Which biaxial strain in the (0001) plane gives CdH2O2 (P-3m1) a density of 4.847 g/cm³ within 0.006 g/cm³? Calculations with PBE+D3(BJ) in GPAW answer this. Only -1, -0.5, 0, +0.5 and +1 % can be used as settings for the runs.

The first run, at 0 %, gives 4.878 g/cm³.

The search moves to +0.5 %, because the value is too high and stretching a crystal usually lowers its density. The result there is 4.849 g/cm³.

This is within the tolerance, so the search ends after two runs.